The task is to find the biaxial strain in the (110) plane at which AlGaCdS4 (I-4) has a volume per atom of 21.25 Å³, to within 0.04 Å³. Calculations with PBEsol, performed in VASP 6.6.1, provide the answer. Runs are available at -3, -2, -1 and 0 % and at no other settings.

The first run, at 0 %, gives 22.08 Å³.
It is known that stretching a crystal usually gives it more volume. With the present value too high, the search therefore continues with -2 %, and the result is 21.51 Å³.
From the last two runs, a linear estimate gives about -2.9 %. The next run is made at -3 %, the setting closest to it, with the result 21.24 Å³.
This agrees with the target of 21.25 Å³ within the tolerance, which concludes the search after three runs.